Finding a crystal with a target substitution energy among point defects in crystals that contain tungsten

Using UPET at the PET-OMAD-S+D3(BJ) level, I search 11 point defects in crystals that contain tungsten for a substitution energy of 1.632 eV, with a tolerance of 0.090 eV, calculating one candidate at a time. The table gives the distance to the site's neighbours of every candidate, as obtained in earlier calculations.

| candidate | crystal structure | defect | mean distance to neighbours (Å) |
|---|---|---|---|
| WSeS | P-6m2 | V-doped, cell of 24 atoms | 2.347 |
| W4Se5S3 | P3m1 | Br-doped, cell of 36 atoms | 2.582 |
| WTeSe | P-6m2 | Bi-doped, cell of 24 atoms | 2.802 |
| WMoTe2Se2 | P3m1 | Br-doped, cell of 24 atoms | 2.561 |
| WMoS4 | P-6m2 | Nb-doped, cell of 24 atoms | 2.419 |
| WMoSe4 | P-6m2 | S-doped, cell of 24 atoms | 2.395 |
| W4SeS7 | P3m1 | As-doped, cell of 48 atoms | 2.547 |
| WMo3S8 | Pmm2 | P-doped, cell of 24 atoms | 2.431 |
| WS2 | P6_3/mmc | Te-doped, cell of 24 atoms | 2.683 |
| W3MoS8 | Imm2 | V-doped, cell of 24 atoms | 2.326 |
| WMoSeS3 | Pm | Br-doped, cell of 24 atoms | 2.554 |

I guide the selection by a trend seen in earlier results for point defects in crystals that contain tungsten: a larger distance to the site's neighbours mostly comes with a higher substitution energy.

For the first candidate, As-doped W4SeS7, the calculation gives 1.032 eV. Since the value is too low, the next candidate should have a larger distance to the site's neighbours. I take Te-doped WS2 (2.683 Å), which yields 1.653 eV. This crystal matches the target of 1.632 eV within the tolerance, so it is the one I was looking for. The search took two runs.